At which biaxial strain in the (001) plane does the mean nearest-neighbour distance of HfPtSi2 (Pmn2_1) come to 2.5750 Å, within 0.0030 Å? This is answered with calculations using PBE in VASP 6.6.1. The choice is limited to -3.6, -2.4, -1.2 and 0 %, because runs were possible only at these settings.

A first run at 0 % results in 2.5956 Å.

Up to this point the value was too high. It is known that stretching a crystal usually moves its atoms apart, so the search moved to -1.2 % and obtained 2.5735 Å. This is within the tolerance, so the search ended after two runs.